# Searching crystals of three elements for a target mean nearest-neighbour distance

The aim is to find, among 9 crystals of three elements, one with a mean nearest-neighbour distance of 2.09 Å, to within 0.02 Å. Candidates are calculated one after another with PET-OMAD-S, using UPET. For every candidate the mean atomic mass is known in advance. It is given in the table below.

| candidate | structure | mean atomic mass (u) |
|---|---|---|
| Al2CoRu | P2_1 | 53 |
| AlGa3Sb4 | P-4m2 | 90 |
| Ga2BP3 | Cmc2_1 | 41 |
| GaRu2P | P2_1 | 76 |
| Cd3Cu3P4 | P-42m | 65 |
| Al7BN8 | Cm | 19 |
| MgInNi2 | Heusler | 64 |
| Cu3AuSn4 | C2/m | 108 |
| GaIn3N4 | P3m1 | 59 |

The choice is guided by a trend seen earlier for crystals of three elements. Those with a higher mean atomic mass mostly show a larger mean nearest-neighbour distance.

First calculated: AlGa3Sb4, giving 2.65 Å.

Since the value lies above the target, we take Ga2BP3, whose mean atomic mass is lower at 41 u. Its result is 2.10 Å.

Since this lies within the tolerance, the search ends with this crystal.